Calculations with PBEsol in VASP were run for HfSn3Se8 (Cmmm) to find the pressure giving a lattice parameter b of 11.1663 Å, within 0.0040 Å. Runs could be carried out only at 0, 0.5, 1 and 2 GPa.

A first run was made at 0 GPa. It gave 11.2184 Å. So far the value had been too high. It is established that pressure usually shortens the lattice parameters, so 1 GPa was chosen for the next run, and it gave 11.1677 Å. This was within the tolerance, and the search ended there.